Using PBEsol in VASP 6.6.1, we calculate the static permittivity of 14 crystals that contain sulfur one by one until we find a value within 1 of 6.

For each candidate we already have the band gap from previous calculations, as listed here:

| candidate | structure | band gap (eV) |
|---|---|---|
| Ga2CS | P3m1 | 1.12 |
| Ba2MgSO6 | Fm-3m | 1.51 |
| KCSN | Pbcm | 3.92 |
| Na5LiS3 | Imm2 | 2.57 |
| Na3AsS4 | P-42_1c | 1.40 |
| LiInS2 | I4_1/amd | 0.92 |
| Zn4SeS3 | P3m1 | 1.56 |
| GaAsS4 | I-4 | 1.51 |
| KPH2SO3 | Cm | 4.63 |
| MgZn5S6 | Pmm2 | 2.21 |
| Zn2CdS3 | I-4m2 | 1.56 |
| Y3BiS2O4 | Amm2 | 2.26 |
| Mg3CdTeSeS2 | Pmm2 | 1.38 |
| ZnBeS2 | P6_3mc | 2.71 |

For crystals that contain sulfur, previous results indicate that the static permittivity mostly falls as the band gap rises: a larger band gap tends to mean a lower static permittivity. The choice of candidate follows this trend.

1. We start with Ba2MgSO6. It gives 21.
2. To bring the value down toward the target, we try a larger band gap. Na5LiS3, at 2.57 eV, gives 8.
3. According to a straight line through the two most recent results, the target corresponds to a band gap of about 2.73 eV. The candidate closest to this value is ZnBeS2, with 2.71 eV, and it produces 8.
4. That is above the target, so the next candidate should have a larger band gap: KCSN, whose band gap is 3.92 eV. It gives 6.

This is close enough to the target, and the search among the candidates ends here after four runs.